We searched for the pressure that gave WMo3Se2S6 (Imm2) a lattice parameter b of 24.78 Å, within 0.03 Å. The calculations used PET-MAD-S 1.6+D3(BJ) in UPET. Runs were possible only at 0, 0.5, 1 and 2 GPa.

The first run was at 0 GPa. It gave 25.01 Å. So far the result was too high. It is known that pressure usually shortens the lattice parameters. That pointed to 0.5 GPa as the next setting. The run gave 24.80 Å. This lay within the tolerance of the target, so we stopped.